# Picking a crystal from crystals that contain arsenic by its elastic constant C44

In this example we had 11 crystals that contain arsenic and wanted to find one with an elastic constant C44 of 25 GPa, within 1 GPa. We calculated the elastic constant C44 with PBEsol in VASP, one candidate at a time. The mean nearest-neighbour distance of each candidate was already known from earlier calculations. We listed these values in the table below.

```
candidate,structure,mean nearest-neighbour distance (Å)
In2AsP,R3m,2.570
Ga4B2Sb3As3,P3m1,2.382
In4Sb2AsP,P3m1,2.672
In6Sb2AsP3,P3m1,2.607
SrLiAs,P-6m2,2.781
Al2InAs2N,I-4m2,2.254
ZnAlAsS,R3m,2.356
Al4SbAs2P,P-42m,2.452
Li5TiAs2N,P4/mmm,2.195
Ga4In3As7,R3m,2.498
SrPdPtAs2,P4/nmm,2.673
```

Among crystals that contain arsenic, a larger mean nearest-neighbour distance had mostly gone together with a lower elastic constant C44 in earlier results. This pattern helped us decide which candidate to try.

The first candidate was Al2InAs2N, and its elastic constant C44 came out as 39 GPa. The result was above the target. We therefore picked Ga4In3As7, with a larger mean nearest-neighbour distance of 2.498 Å, and got 30 GPa. Using a linear estimate from the last two results, we expected the target at a mean nearest-neighbour distance of about 2.634 Å. Among the remaining candidates, In6Sb2AsP3 was nearest, at 2.607 Å. It gave 22 GPa. From a linear estimate through the last two points, the target lay near a mean nearest-neighbour distance of 2.566 Å. The nearest candidate left was In2AsP, with 2.570 Å. Its result was 25 GPa. Since this matched the target of 25 GPa closely enough, we had found the crystal we wanted.